### Search over biaxial strain in the (0001) plane for a set density in ZrC (P6_3mc)

For ZrC (P6_3mc), the question is which biaxial strain in the (0001) plane gives a density of 5.363 g/cm³, to within 0.006 g/cm³. It is answered with PET-MAD-S 1.6 calculations in UPET 0.3.1. Calculations are restricted to -3, -2, -1 and 0 %, with no values in between.

Starting at 0 % gives 5.236 g/cm³. -1 % is chosen next because the value is too low and stretching a crystal usually lowers its density. It gives 5.265 g/cm³. Moving on in the same direction to -2 % gives 5.307 g/cm³. By a linear estimate the target lies at about -3.3 %. The nearest setting is -3 %, and it returns 5.359 g/cm³. This is within the tolerance, so the search ends.

Each run mentioned above appears in the following table, earliest first.

| strain (%) | density (g/cm³) |
|---|---|
| 0 | 5.236 |
| -1 | 5.265 |
| -2 | 5.307 |
| -3 | 5.359 |